The target was a transverse speed of sound of 3.14 km/s, within 0.09 km/s. The candidates were 13 crystals that contain nitrogen. I calculated one at a time, with MACE-MPA-0 in MACE.

Below is what earlier calculations give for the volume per atom of each candidate.

```
candidate,structure,volume per atom (Å³)
Al2InP2N,Pm,18.38
ZrInN2,P4/mmm,12.78
Al5InP4N2,Pm,17.70
CuTeCN,R3m,23.89
Ta5NbN3,Cm,13.61
TiNb2MoN4,P-3m1,10.41
SiGe3Sn4N8,P1,16.52
Ga6As3P2N,P3m1,20.72
Na3LiNb4N8,R-3m,12.03
Ta5Cr2WN8,C2/m,10.24
YNbN2,P3m1,12.43
WMoN2,P-3m1,9.96
Zr3RuN4,I4/mmm,11.58
```

I chose by volume per atom. In earlier results for crystals that contain nitrogen, crystals with a larger volume per atom mostly have a lower transverse speed of sound. The first candidate was Ta5NbN3. Its transverse speed of sound came out at 2.72 km/s. That is too low, so I picked a crystal with a smaller volume per atom: Zr3RuN4, at 11.58 Å³. It gave 3.50 km/s. A straight line through the two latest results hits the target at a volume per atom of about 12.52 Å³. The best match left is YNbN2, at 12.43 Å³, and it gave 4.26 km/s. YNbN2 went the wrong way, despite the rule of thumb. Volume per atom clearly isn't the whole story. The search continued. Since the value is too high, the search moves to a larger volume per atom: ZrInN2 (12.78 Å³), giving 3.07 km/s. That matches 3.14 km/s within the tolerance. This is the one. It took four runs.